For SrZrAg2Sn2 (R3m), the biaxial strain in the (0001) plane that gives a volume per atom of 25.23 Å³, within 0.03 Å³, is sought here with PBEsol in ABINIT 10.8.3. The accessible settings are limited to -1.6, -0.8, 0, +0.8 and +1.6 %, and no intermediate values can be run.

At -1.6 %, the first run gives 24.53 Å³.
Physically, stretching a crystal usually gives it more volume. The value so far being too low, the next run uses 0 % and produces 24.87 Å³.
The last two runs, joined by a straight line, put the target near +1.69 %. +1.6 % is the closest available setting and gives 25.23 Å³.
The search is complete, since this value is within the tolerance.

For reference, the complete set of runs is collected here in the order they were made.

```json
[
  {"strain (%)": -1.6, "volume per atom (Å³)": 24.53},
  {"strain (%)": 0, "volume per atom (Å³)": 24.87},
  {"strain (%)": 1.6, "volume per atom (Å³)": 25.23}
]
```